Here the aim was a surface energy of 0.33 J/m², within 0.04 J/m², among 14 films with (11-20) faces. Each candidate was calculated in turn at the PET-OMat-S+D3(BJ) level in UPET.

For each candidate, the table below lists the mean nearest-neighbour distance from earlier calculations.

| candidate | crystal structure | film | mean nearest-neighbour distance (Å) |
|---|---|---|---|
| Ga2In3Sb2As3(11-20) | R3m | 6.6 Å | 2.598 |
| CdHgTeS(11-20) | R3m | 6.5 Å | 2.591 |
| InAlSb2(11-20) | R3m | 11.2 Å | 2.704 |
| MgSe(11-20) | wurtzite | 10.6 Å | 2.529 |
| GaInSb2(11-20) | P3m1 | 9.1 Å | 2.706 |
| RbKCl2(11-20) | R-3m | 4.5 Å | 3.038 |
| GaAlSb2(11-20) | R3m | 8.8 Å | 2.661 |
| SrSb2O6(11-20) | P-31m | 5.4 Å | 1.990 |
| Ca2TeSe(11-20) | R3m | 7.1 Å | 2.827 |
| ZnTe(11-20) | wurtzite | 6.4 Å | 2.602 |
| CdHgS2(11-20) | P3m1 | 4.2 Å | 2.474 |
| Y3AlN4(11-20) | R-3m | 6.7 Å | 2.097 |
| LaLuO3(11-20) | P3m1 | 5.6 Å | 2.167 |
| AlTlAsP(11-20) | P3m1 | 10.3 Å | 2.455 |

Earlier results for films with (11-20) faces show that those with a larger mean nearest-neighbour distance mostly have a lower surface energy, and this trend guided the choice of candidates.

Starting with Ga2In3Sb2As3(11-20), we obtain a surface energy of 0.62 J/m². With the value above the target, we turned to GaInSb2(11-20), whose mean nearest-neighbour distance is larger at 2.706 Å, giving 0.52 J/m². From the last two results, a straight line meets the target at a mean nearest-neighbour distance of roughly 2.911 Å. Among those left, Ca2TeSe(11-20) is nearest with 2.827 Å, and its result is 0.50 J/m². Next, RbKCl2(11-20) was chosen for its larger mean nearest-neighbour distance of 3.038 Å, since the previous value was too high. It yields 0.30 J/m². No other candidates were needed, because this crystal meets the target of 0.33 J/m² within the tolerance.